# Mean nearest-neighbour distance across a set of crystals of three elements

Among 14 crystals of three elements, a crystal with a mean nearest-neighbour distance within 0.040 Å of 1.989 Å is sought. Each candidate is calculated in turn with vdW-DF-C09, using SIESTA.

The mean atomic mass of each candidate is already known and is listed below.

```
candidate,mean atomic mass (u)
In2SeS (P-6m2),85.2
B2PN (P-6m2),16.7
MgSnO2 (Imma),43.8
SrHgCl3 (R3c),78.9
Zn5CuO6 (P3m1),40.5
Si2GeSn (P-4m2),61.9
MgSn7O8 (R3m),61.5
AgSbCl4 (P-1),61.9
CaHfPt2 (Amm2),152.2
MgSn3O4 (I4mm),55.6
NiAsSe (Immm),70.9
AlSbTe3 (R3m),106.3
Zn3Te2Se (I-4m2),88.4
VFeO4 (Cmmm),28.5
```

Earlier results for crystals of three elements show that those with a higher mean atomic mass mostly have a larger mean nearest-neighbour distance. This trend guides the choice of candidates.

For the first candidate, In2SeS, the mean nearest-neighbour distance comes out as 2.610 Å. This is too high, so a crystal with a lower mean atomic mass is next: VFeO4, with a mean atomic mass of 28.5 u. It gives 1.872 Å. From a straight line through the two latest results, the target corresponds to a mean atomic mass of roughly 37.5 u. Among the remaining crystals, Zn5CuO6 (40.5 u) is closest. Its result is 1.964 Å. With a result inside the tolerance, this is the crystal sought, found after three runs.